This experiment searches 17 crystals that contain molybdenum for a Fermi velocity of 3.32 ×10⁵ m/s, with a tolerance of 0.20 ×10⁵ m/s. The Fermi velocity of each candidate is obtained separately with r2SCAN in GPAW. No relaxation was performed at this stage. The structures had already been relaxed with PBEsol. The candidates with their known mean atomic mass are as follows.

| candidate | structure | mean atomic mass (u) |
|---|---|---|
| NbMo2 | I4/mmm | 94.94 |
| Al3Mo | I4/mmm | 44.22 |
| Ti2CoMo | P4/mmm | 62.65 |
| TaMoC2 | Imm2 | 75.23 |
| NiMo3 | Cu3Au type | 86.64 |
| MoP | I4_1md | 63.46 |
| TaWMo2 | Cmm2 | 139.17 |
| WMoC2 | Pmm2 | 75.95 |
| CoMoSi | half-Heusler | 60.99 |
| W2Mo | I4/mmm | 154.54 |
| TaMoC2 | Pmm2 | 75.23 |
| W3Mo | P2/m | 161.87 |
| WMo2 | I4/mmm | 125.25 |
| HfMoN2 | P-6m2 | 75.61 |
| TaIrWMo | F-43m | 163.24 |
| VMoC | R3m | 52.97 |
| CuMo3 | Cu3Au type | 87.85 |

For crystals that contain molybdenum, previous results show that the Fermi velocity is mostly higher where the mean atomic mass is higher. The next candidate is chosen with this in mind.

1. Candidate 1: W2Mo. Result: 7.86 ×10⁵ m/s.
2. Above target. Next: TaMoC2 (Imm2), lower mean atomic mass (75.23 u). Result: 3.40 ×10⁵ m/s.

This is the crystal that was sought, and the search ends.